Target: a minimum optical phonon frequency of 103.98 cm⁻¹ for La2O3 (P-3m1), within 0.50 cm⁻¹. Setting: pressure. Method: PBEsol in Quantum ESPRESSO 7.5. The available settings are limited to 0, 2, 4, 6 and 8 GPa.

We start at 8 GPa, which gives 114.66 cm⁻¹. Run one used an extreme setting, and its value was too high. That leaves settings on one side only, and 6 GPa comes next, giving 112.12 cm⁻¹.

By a linear estimate from the last two points, the target sits at about -0.4 GPa. The run at 0 GPa, the closest available, gives 103.88 cm⁻¹. This is close enough to 103.98 cm⁻¹, and the search ends.

Here are all the runs from above, in the order they were carried out.

| pressure (GPa) | min. optical phonon at Γ (cm⁻¹) |
|---|---|
| 8 | 114.66 |
| 6 | 112.12 |
| 0 | 103.88 |